Target: a mean nearest-neighbour distance of 3.1104 Å for Cs2ZrI6 (Fm-3m), within 0.0009 Å. Parameter: biaxial strain in the (001) plane. Method: PBEsol in Quantum ESPRESSO 7.5. Permitted settings for the runs: -1.6, -0.8, 0, +0.8 and +1.6 %.

The search starts at 0 %, with a result of 3.1190 Å.

The current result is too high. Since stretching a crystal usually moves its atoms apart, the next run uses -0.8 %, on the side this indicates. It gives 3.1103 Å. The result is within the tolerance, so no further runs are needed. Total: two runs.